# Selecting from crystals of space group Pm that contain nitrogen by bulk modulus

Which of 8 crystals of space group Pm that contain nitrogen has a bulk modulus of 213 GPa, within 4 GPa? The bulk modulus is calculated for one candidate at a time with PBEsol in VASP 6.6.1.

Known values of volume per atom, from earlier calculations, are collected in the table below for all candidates.

| candidate | volume per atom (Å³) |
|---|---|
| Sc4AlInN6 | 10.99 |
| AlGa2BP2N2 | 13.41 |
| AlGa3P2N2 | 15.02 |
| Ba3SrBr2N2 | 27.12 |
| ScZnAlSnN4 | 12.83 |
| BaSr3Br2N2 | 24.98 |
| YGaIn2N4 | 14.87 |
| ScAlIn2N4 | 13.82 |

Earlier results for crystals of space group Pm that contain nitrogen show that those with a larger volume per atom mostly have a lower bulk modulus. This guides the choice of candidates. For AlGa3P2N2, the first candidate, the result is 119 GPa. This is too low, so a crystal with a smaller volume per atom comes next: Sc4AlInN6, whose volume per atom is 10.99 Å³. It gives 211 GPa. That is close enough to 213 GPa, so the search stops after two runs.